Our target is a mean nearest-neighbour distance of 2.43 Å for Ga4AsP3 (Amm2), with a tolerance of 0.01 Å. The setting we vary is the pressure, and each run uses GFN1-xTB in tblite. Calculations are available only at the following settings: 0, 1.5, 3 and 6 GPa.

The first run, at 0 GPa, gives 2.45 Å. The next run uses 3 GPa. It was chosen because the value so far is too high and because pressure usually brings the atoms closer together. The result is 2.41 Å. A straight line through the last two runs reaches the target at about 1.5 GPa. The nearest setting available is 1.5 GPa, which gives 2.43 Å. With that, the target is reached within the tolerance and the workflow stops.